**Screening crystals that contain magnesium for a specified longitudinal speed of sound**

This experiment searches 13 crystals that contain magnesium for a longitudinal speed of sound of 3.44 km/s, with a tolerance of 0.20 km/s. The longitudinal speed of sound of each candidate is obtained separately with PET-OMat-S in UPET 0.3.1. Earlier calculations give the following values of volume per atom for the candidates.

| candidate | structure | volume per atom (Å³) |
|---|---|---|
| Mg2ZnHg2Te5 | Cm | 34.3 |
| MgCdHgTe3 | P3m1 | 35.9 |
| MgMnC2O6 | R-3 | 10.2 |
| MgZnSn | half-Heusler | 22.5 |
| MgZnCd2Te3Se | Pm | 32.3 |
| Y4MgScIr2 | R-3m | 22.7 |
| Mg2NbAlS6 | R3 | 20.5 |
| Mg3Zn2Cd3Se8 | Pm | 27.1 |
| MgNi2Sn | Heusler | 14.6 |
| MgNi2O3 | P-3m1 | 9.5 |
| Mg3Zn3Cd2Se8 | Cmm2 | 26.3 |
| MgCd5Se4S2 | P3m1 | 28.1 |
| MgGeAs2 | Pna2_1 | 25.6 |

Earlier work on crystals that contain magnesium shows that a larger volume per atom is mostly found together with a lower longitudinal speed of sound, and this is used to direct the search.

Candidate 1: Mg2NbAlS6. Result: 5.15 km/s.

Since the value lies above the target, MgCd5Se4S2 is chosen for its larger volume per atom of 28.1 Å³. Its result is 3.79 km/s.

Joining the two latest results by a straight line places the target near a volume per atom of 30.1 Å³. MgZnCd2Te3Se, with 32.3 Å³, is the nearest remaining candidate and yields 3.43 km/s.

The result matches the target of 3.44 km/s, so this crystal is the one looked for, found after three runs.